We searched 14 crystals of space group P3m1 for one with a minimum direct gap of 3.103 eV, within 0.100 eV. Each candidate was calculated in turn with revPBE in PySCF 2.15.1. The structures used here had been relaxed with PBEsol. The mean atomic mass of each candidate is known and given in the table.

| candidate | mean atomic mass (u) |
|---|---|
| GaIn2P3 | 65.4 |
| B3SbAs2 | 50.7 |
| AlGa5N6 | 38.3 |
| Al3As2P | 43.6 |
| B3BiAs2 | 65.2 |
| Al3Ga3AsP5 | 43.3 |
| ScAl3N4 | 22.7 |
| Al2GaAs3 | 58.1 |
| YAl3N4 | 28.2 |
| AlIn5N6 | 57.1 |
| Al2SbAs | 62.7 |
| LuAl3N4 | 39.0 |
| AlGa2P3 | 43.2 |
| GaAl3N4 | 25.8 |

Among crystals of space group P3m1, a higher mean atomic mass mostly goes with a smaller minimum direct gap, according to earlier results. This trend guided the search.

We began with Al3Ga3AsP5, which gives 1.472 eV.

To raise the result, we chose ScAl3N4, whose mean atomic mass is lower (22.7 u). This gives 3.131 eV.

Its value matches 3.103 eV within the tolerance, so this crystal is the one we looked for.